To find a crystal among 9 crystals that contain gallium whose effective hole mass equals 0.41 mₑ within 0.01 mₑ, we calculated the effective hole mass candidate by candidate using HISS+SOC in the unnamed plane-wave code. The candidates and their band gap, taken from earlier calculations, are summarised in the following table.

| candidate | structure | band gap (eV) |
|---|---|---|
| Li2Ga2SeS3 | C2 | 4.491 |
| Al5Ga2InSb4As4 | P1 | 0.753 |
| Al3Ga2InP6 | P3m1 | 2.193 |
| Ga5As4P | Imm2 | 2.021 |
| Al3Ga2InSb6 | P3m1 | 0.647 |
| Al5GaIn2Sb4As4 | P1 | 0.776 |
| LiGaSe2 | I-42d | 3.588 |
| LiGaSeS | I2_12_12_1 | 4.189 |
| Li2Ga2Se3S | C2 | 3.855 |

Earlier results for crystals that contain gallium show that those with a larger band gap mostly also have a larger effective hole mass, and this trend guided the choice among the candidates.

The search started with LiGaSe2, whose effective hole mass comes out as 0.45 mₑ. As the value lies above the target, the search continued with Al3Ga2InP6, which has a smaller band gap of 2.193 eV and gives 0.41 mₑ. Its value matches the target of 0.41 mₑ within the tolerance, so this is the crystal that was sought.